# Selection of a crystal with a target density of states near the Fermi level from crystals of three elements

This section describes a search among 9 crystals of three elements for a density of states near the Fermi level of 0.544 states/eV per atom, with a tolerance of 0.020 states/eV per atom. Calculations are performed with WC in GPAW, one candidate at a time. The crystal structures used here had been relaxed beforehand with rev-vdW-DF2.

Known values of the mean atomic mass for the candidates are collected in the table below.

```
candidate  structure  mean atomic mass (u)
TaSeS            R3m                  97.3
CoAuSn4         C2/m                 121.8
CoAuAs4         C2/m                  92.6
AlCuS2          Amm2                  38.7
AlCuSe2         Amm2                  62.1
PdMoTe4        P-3m1                 118.8
BiFeO3          P4mm                  62.6
Ga2Ge2Se5      P-3m1                  75.5
PtMoS4          P2/m                  69.9
```

The choice of candidates is guided by earlier results for crystals of three elements, in which a higher mean atomic mass mostly goes with a higher density of states near the Fermi level. The first candidate is TaSeS, for which a density of states near the Fermi level of 0.776 states/eV per atom is obtained. This result is above the target, so a crystal with a lower mean atomic mass is taken next: PtMoS4, whose mean atomic mass is 69.9 u. It gives 0.560 states/eV per atom. This crystal is therefore accepted as the one looked for, and the search is concluded.